Target density of NiIrSi2 (Pmn2_1) and the biaxial strain in the (001) plane that yields it

Using VASP with PBEsol, we locate the biaxial strain in the (001) plane at which NiIrSi2 (Pmn2_1) reaches a density of 10.01 g/cm³ to within 0.03 g/cm³. The available settings are limited to -3, -1.5, 0, +1.5 and +3 %.

The first run, at 0 %, gives 9.69 g/cm³. The current value is too low. Since stretching a crystal usually lowers its density, the next run uses -3 % and gives 10.00 g/cm³. This value is within the tolerance, which ends the search.